This search finds the biaxial strain in the (010) plane that gives CdAg7 (Cmmm) a volume per atom of 16.870 Å³, within 0.020 Å³. Each run is a PBEsol calculation in VASP. No setting other than -2, -1, 0, +1 and +2 % can be run.

The first run, at 0 %, gives 16.978 Å³.

So far the result is too high. Because stretching a crystal usually gives it more volume, the search moves to -1 %. The result there is 16.857 Å³. The result lies close enough to 16.870 Å³, within the tolerance, and the search is complete.